At which thickness of a film with (111) faces does the density of states near the Fermi level of Ni (fcc) equal 1.725 states/eV per atom, within 0.004 states/eV per atom? Calculations with PBEsol in VASP settle it. Only 6, 10, 14 and 18 Å can be used. Other settings are not available for runs.

The opening run uses 18 Å. It yields 1.714 states/eV per atom.
The first run used the setting at one end of the range. Its value was too low. Only settings on one side remain. The next run uses 10 Å. It gives 1.746 states/eV per atom.
Between 10 Å and 18 Å, the value passes the target. The run at 14 Å splits that range. It yields 1.724 states/eV per atom.
That is close enough to 1.725 states/eV per atom. No further runs are needed.